The question is at which pressure the volume per atom of LiMoSO (R3m) reaches 11.3 Å³, within 0.1 Å³. I answered it with PBEsol calculations in VASP 6.6.1. The only settings I can do runs at are 0, 5, 10 and 15 GPa.

My first run was at 0 GPa, which gives 11.8 Å³.

At this point the value is too high. Since pressure lowers the volume per atom, I moved to 10 GPa, which gave 10.8 Å³.

The straight line through the last two results hits the target around 5.0 GPa. The closest setting is 5 GPa, and that gives 11.2 Å³.

That falls inside the tolerance, and the search took three runs in total.